**Selection of a crystal by density of states near the Fermi level from films that contain molybdenum**

The aim was to find which of 12 films that contain molybdenum had a density of states near the Fermi level of 0.727 states/eV per atom, within 0.020 states/eV per atom. The density of states near the Fermi level was calculated for one candidate at a time with PBEsol in GPAW. Each candidate's mean nearest-neighbour distance, as obtained in earlier calculations, is given in the following table.

| candidate | crystal structure | film | mean nearest-neighbour distance (Å) |
|---|---|---|---|
| W2Mo3(100) | – | 13 Å, Mo at the surface | 2.6149 |
| LiMoC2(11-20) | R-3m | 7.7 Å | 1.9497 |
| Nb2WMo2(10-11) | R-3m | 11.3 Å | 2.6743 |
| ZrTiMo2C4(010) | C2/m | 4.6 Å | 2.0729 |
| W4Mo(0001) | R-3m | 9.1 Å | 2.5742 |
| TiMo2S4(010) | C2/m | 6.3 Å | 2.3360 |
| MoSi2C3(010) | Imm2 | 9.6 Å | 1.8445 |
| W2Mo(001) | I4/mmm | 9.4 Å | 2.6461 |
| Zr3MoC4(010) | C2/m | 4.9 Å | 2.1427 |
| W2MoSi4Ge2(100) | Fmm2 | 9.2 Å | 2.5380 |
| MoB4(110) | Immm | 10.1 Å | 1.8299 |
| HfMoSi(001) | Pnma | 8.1 Å | 2.5644 |

Among films that contain molybdenum, a larger mean nearest-neighbour distance had mostly gone with a higher density of states near the Fermi level in earlier results. The search used this as a guide, within films that contain molybdenum only.

The first calculation, for Zr3MoC4(010), returned 0.438 states/eV per atom.

Below target, so the search moved to a larger mean nearest-neighbour distance: W2MoSi4Ge2(100) (2.5380 Å) gave 0.562 states/eV per atom.

Since the value fell short of the target, Nb2WMo2(10-11) was chosen for its larger mean nearest-neighbour distance of 2.6743 Å. Its result was 0.778 states/eV per atom.

A straight line through the two latest results set the target near a mean nearest-neighbour distance of 2.6421 Å, so W2Mo(001), at 2.6461 Å, was calculated next. It gave 0.981 states/eV per atom.

The rule of thumb failed for W2Mo(001), whose result lay further from the target. The mean nearest-neighbour distance was therefore not the whole story, and the search proceeded. Since the value exceeded the target, HfMoSi(001) was chosen for its smaller mean nearest-neighbour distance of 2.5644 Å. Its result was 0.618 states/eV per atom.

Linear estimate of the mean nearest-neighbour distance at the target: about 2.5889 Å. Nearest remaining candidate: W4Mo(0001) (2.5742 Å). Result: 0.719 states/eV per atom.

This was the crystal sought, and the search for 0.727 states/eV per atom ended after six runs.